**Finding the biaxial strain in the (001) plane that gives AlGa2As3 (Imm2) a chosen mean nearest-neighbour distance**

The question is which biaxial strain in the (001) plane brings the mean nearest-neighbour distance of AlGa2As3 (Imm2) to 2.4736 Å, within 0.0010 Å. Runs with PBEsol in GPAW are used to find it. Each calculation must use one of the settings -0.8, 0, +0.8 and +1.6 %. Settings outside this list are not available.

The search begins at -0.8 %, which gives 2.4540 Å.

The last result was too low. The correction follows from the fact that stretching a crystal usually moves its atoms apart. The next run was made at 0 %. This gave 2.4606 Å.

A linear estimate puts the target at roughly +1.58 %. The nearest setting, +1.6 %, gives 2.4738 Å.

With this result, the target of 2.4736 Å is met within the tolerance. The search is complete.